### The biaxial strain in the (111) plane that gives InP (zinc blende) a chosen minimum direct gap

Task: find the biaxial strain in the (111) plane at which the minimum direct gap of InP (zinc blende) reaches 0.541 eV, within 0.010 eV. Calculations with PBE in PySCF answer this. Before these calculations, all structures had been relaxed with PBEsol. The available settings are -1.5, -0.75, 0, +0.75 and +1.5 %, and nothing in between can be run.

The first run, at +1.5 %, gives 0.441 eV. Already at an end of the range, the first run gave a value that is too low. That leaves settings on one side only. Next is 0 %, which gives 0.654 eV. By a linear estimate, the target lies near +0.80 %. The next run uses the nearest setting, +0.75 %, and returns 0.545 eV. Close enough to 0.541 eV. The search stops after three runs.